This search covers 16 crystals of four elements. The aim is a band gap of 1.87 eV, within 0.10 eV, calculated with PBEsol+D3 in SIESTA, one crystal after another. Before these calculations, another method, PBEsol, relaxes the crystal structures. The mean atomic mass is already known for every candidate:

| candidate | structure | mean atomic mass (u) |
|---|---|---|
| AlGaIn4Sb6 | Cm | 107.21 |
| Cs2AgBiBr6 | I4/mmm | 106.21 |
| AlGaIn2As4 | Cm | 78.25 |
| MgZnCd2S4 | Cm | 55.34 |
| MgCdHgTe3 | P3m1 | 120.02 |
| CsRbPb2Br6 | Pmn2_1 | 111.22 |
| Cs2AgSbCl6 | P4/mmm | 70.81 |
| LaAl2BiO6 | P4/nbm | 49.78 |
| Cs2AgBiBr6 | P4/mmm | 106.21 |
| Al2GaAsP2 | Cm | 43.43 |
| Al2GaIn2Sb5 | R3m | 96.21 |
| SiGeSn2O8 | I-4 | 38.84 |
| MgZnSi2N4 | P2_1 | 25.24 |
| Al3In2SbAs4 | R3m | 73.20 |
| Al3In3As4P2 | Cm | 65.59 |
| La3Al3N2O6 | Cm | 44.41 |

Earlier results for crystals of four elements show that those with a higher mean atomic mass mostly have a smaller band gap. This guides the choice of candidates. MgZnSi2N4 goes first, with a band gap of 3.79 eV. The result lies above the target. Next is Al3In2SbAs4, whose mean atomic mass is higher (73.20 u), and it yields 0.45 eV. We fit a straight line to the last two results and find a mean atomic mass of about 52.81 u. Among the rest, MgZnCd2S4 (55.34 u) is nearest. It gives 1.80 eV. This crystal is the one the search looks for, so it stops here.